At which strain along [0001] under uniaxial stress does the minimum direct gap of Na2SrSnO4 (P-6m2) reach 1.14 eV, within 0.01 eV? This is answered with PBE+D3(BJ) calculations in ABINIT 10.8.3. The calculations use structures relaxed earlier with PBE. Runs are available only at -1.6, -0.8, 0, +0.8 and +1.6 %.

The first run, at 0 %, gives 1.10 eV. Too low. With one run the direction is unknown, so a second run is made at +0.8 %: 1.14 eV. The target was 1.14 eV. This result is within tolerance, and the search stops here.